**A chosen density for Ni2Ge (P6_3/mmc), reached by varying the pressure**

At which pressure does the density of Ni2Ge (P6_3/mmc) reach 9.469 g/cm³, within 0.040 g/cm³? Calculations with PBE in GPAW should answer this. Keep in mind that runs are restricted to 0, 5, 10, 15 and 20 GPa.

We start at 5 GPa and get 9.052 g/cm³. We are too low at the moment. Since pressure raises the density, 15 GPa is the sensible next step. It comes out at 9.466 g/cm³. This meets the target, and we stop.